Maximum zone-centre phonon frequency without LO shift across a set of crystals that contain arsenic

This section looks for a maximum zone-centre phonon frequency without LO shift of 288.41 cm⁻¹, to within 10.00 cm⁻¹, among 12 crystals that contain arsenic. The maximum zone-centre phonon frequency without LO shift of each candidate is computed separately with r2SCAN in VASP.

Earlier calculations give the mean nearest-neighbour distance for every candidate, as shown in the following table.

| candidate | mean nearest-neighbour distance (Å) |
|---|---|
| GaIn5As2N4 (P31m) | 2.19 |
| In3As2P (Pmm2) | 2.60 |
| Ga2AsCl (Pmn2_1) | 2.43 |
| Ga2SbAs (P3m1) | 2.51 |
| AlGaSbAs (P3m1) | 2.51 |
| Al3InAs4 (I-42m) | 2.48 |
| AlIn2As3 (P3m1) | 2.54 |
| CdAs2 (Pna2_1) | 2.48 |
| Al3AsPN (Imm2) | 2.18 |
| Ga3SbAsP (Imm2) | 2.46 |
| CaPd2As2 (I4/mmm) | 2.65 |
| In3AsPN (Imm2) | 2.41 |

The choice is guided by earlier results for crystals that contain arsenic, in which a larger mean nearest-neighbour distance mostly coincides with a lower maximum zone-centre phonon frequency without LO shift.

1. For the first candidate, In3AsPN, the maximum zone-centre phonon frequency without LO shift comes out as 409.38 cm⁻¹.
2. This lies above the target. With its larger mean nearest-neighbour distance of 2.54 Å, AlIn2As3 is calculated next and gives 357.73 cm⁻¹.
3. Being above the target, this calls for a larger mean nearest-neighbour distance. CaPd2As2, at 2.65 Å, gives 239.21 cm⁻¹.
4. A straight line through the last two results puts the target at a mean nearest-neighbour distance of about 2.60 Å. Of the remaining candidates, In3As2P comes nearest (2.60 Å) and gives 321.04 cm⁻¹.

After four runs, the search was closed without finding the sought crystal. The results indicate that a match requires mean nearest-neighbour distance from 2.60 Å to 2.65 Å. None of the candidates not yet computed lies within these bounds. The best result was 321.04 cm⁻¹, obtained for In3As2P.